Locating a chosen bulk modulus among crystals of space group Pm

Among 12 crystals of space group Pm, we look for one whose bulk modulus comes to 75 GPa, allowing 2 GPa. The bulk modulus is obtained with PET-MAD-S 1.6 in UPET 0.3.1, candidate by candidate. Earlier calculations give the mean nearest-neighbour distance of each candidate, as listed in the following table.

```
candidate     mean nearest-neighbour distance (Å)
Bi4SeS3I4                                   2.822
Si5Ge6Sn                                    2.414
Si7Sn9                                      2.538
Si8Ge7C                                     2.262
NaLaZn2Cd2P4                                2.603
In2AsP                                      2.579
Al2Ga2P3N                                   2.154
Al4Ga4SbP7                                  2.377
CuAg5Bi2                                    2.844
AlGa2InSb3As                                2.603
Cu3AgSb4S8                                  2.355
AlGaIn2SbAs3                                2.539
```

For crystals of space group Pm, earlier results link a larger mean nearest-neighbour distance to a lower bulk modulus in most cases. The choice of the next candidate follows this rule. Calculated first, Si8Ge7C has a bulk modulus of 85 GPa. This is too high, so a crystal with a larger mean nearest-neighbour distance comes next: Al4Ga4SbP7, with 2.377 Å. It gives 75 GPa. Since this falls within the tolerance, the search is complete and this crystal is the answer.